I want the transverse strain of PbBi (C2/m) to come to 0.24 %, within 0.05 %, and I search for the strain along [100] under uniaxial stress that achieves this with PBE calculations in the unnamed code. You can choose among -1, -0.5, +0.5 and +1 %, since these are the settings at which runs can be done.

Starting at −1 %, I obtain 0.45 %. With the value too high, I look at what we know: a crystal that is stretched in one direction usually shrinks across it. This points me to −0.5 %, and that run gives 0.22 %. The result lies within the tolerance, so I am done after two runs.